**A target maximum zone-centre phonon frequency without LO shift sought within crystals of space group P-6m2**

Which of 8 crystals of space group P-6m2 has a maximum zone-centre phonon frequency without LO shift of 698 cm⁻¹, to within 20 cm⁻¹? Candidates are calculated one after another with PET-MAD-S 1.6 in UPET 0.3.1.

Previous calculations give the following values of the volume per atom for the candidates.

| candidate | volume per atom (Å³) |
|---|---|
| Y2Cl3F3 | 16.997 |
| HfRuWC | 13.772 |
| InSbS2 | 26.063 |
| Lu2AlAs3 | 21.824 |
| Sc2TaAsN4 | 11.111 |
| YZrHf2 | 24.644 |
| Na2BrN | 21.239 |
| TaNb2C3 | 13.097 |

Among crystals of space group P-6m2, earlier results indicate that a larger volume per atom mostly goes with a lower maximum zone-centre phonon frequency without LO shift. The choice of candidates follows this trend. The first candidate is Lu2AlAs3, whose maximum zone-centre phonon frequency without LO shift comes out as 299 cm⁻¹. With the value too low, Y2Cl3F3 is chosen next for its smaller volume per atom of 16.997 Å³. The calculation returns 395 cm⁻¹. This lies below the target. With its smaller volume per atom of 13.097 Å³, TaNb2C3 is calculated next and gives 693 cm⁻¹. The deviation from the target is within the tolerance, which identifies this crystal as the one sought.